The aim is to find which of 11 crystals that contain lanthanum has a Young's modulus of 57 GPa, to within 7 GPa. The Young's modulus is calculated with PBE in Quantum ESPRESSO, one candidate at a time.

Values of the formation energy for all candidates, obtained in earlier calculations, are collected in the table below.

| candidate | structure | formation energy (eV/atom) |
|---|---|---|
| LaSc2AlN4 | P2/m | -1.2440 |
| LaAlO3 | R-3c | -3.2738 |
| LaBi | NiAs type | -0.9366 |
| La3InC | Pm-3m | -0.3462 |
| Na2LaLuO4 | I-4m2 | -2.7335 |
| RbKLa2Te4 | C2/m | -1.4988 |
| LaBiS3 | P3m1 | -1.2016 |
| La2AlGaO6 | R-3 | -2.9559 |
| LaScAs2O8 | I-4m2 | -2.1788 |
| NaLiLa2Se4 | P4/mmm | -1.6643 |
| La3AlGe | Pm-3m | -0.0980 |

In earlier results for crystals that contain lanthanum, a lower Young's modulus was mostly found where the formation energy was higher. This relation, limited to crystals that contain lanthanum, is used to select candidates.

The first calculation, for La3InC, yields 90 GPa. The result is above the target, which points to a crystal with a higher formation energy. La3AlGe, whose formation energy is -0.0980 eV/atom, gives 51 GPa. The crystal sought has therefore been found, after two runs.